We calculate the density of MgZrF6 (Fm-3m) with PBE in VASP at several values of the pressure until it equals 3.5 g/cm³ within 0.1 g/cm³. The search is restricted to the settings 0, 5, 10 and 20 GPa.

A first run at 0 GPa yields 2.9 g/cm³. The value is too low. Since pressure raises the density, the next setting is 10 GPa, which gives 3.2 g/cm³. The last two runs, joined by a straight line, point to about 20.0 GPa. At 20 GPa, the closest available, the result is 3.5 g/cm³. This lies within the tolerance. Done after three runs.